Finding the shear strain between [11-20] and [1-100] that gives AlGaO3 (R32) a chosen minimum direct gap

For AlGaO3 (R32), I searched for the shear strain between [11-20] and [1-100] that gives a minimum direct gap of 3.984 eV within 0.006 eV, using calculations with PBEsol in Quantum ESPRESSO. I could only run the calculations at 0, +1.5, +3 and +4.5 %.

For a starting point I chose +1.5 %. This gave 4.001 eV. With the value too high and only one point so far, I needed a second run to see the trend. At +4.5 % I got 3.933 eV.

The target lay between the results at +1.5 % and +4.5 %, so I tried +3 %, which lies between them. It gave 3.971 eV. Neither +1.5 % nor +3 % gives a result within the tolerance of the target, although the target of 3.984 eV lies between their results and the two settings are neighbours. The best I could get was 3.971 eV with +3 %. A straight line between the two results reaches the target at roughly +2.4 %.